### The share of Al replaced by In at which Al2PN (R3m) attains a chosen lattice parameter a

We ask at which share of Al replaced by In the lattice parameter a of Al2PN (R3m) reaches 3.660 Å, within 0.010 Å, and answer this with LDA calculations in the unnamed code. Runs are available at 0, 25, 62.5, 75 and 100 % and at no other settings.

A first run at 25 % returns 3.502 Å. The value lies below the target. With only one point we cannot tell the direction, so we tried 62.5 % next and obtained 3.660 Å. The result falls within the tolerance, so this setting is the one we keep.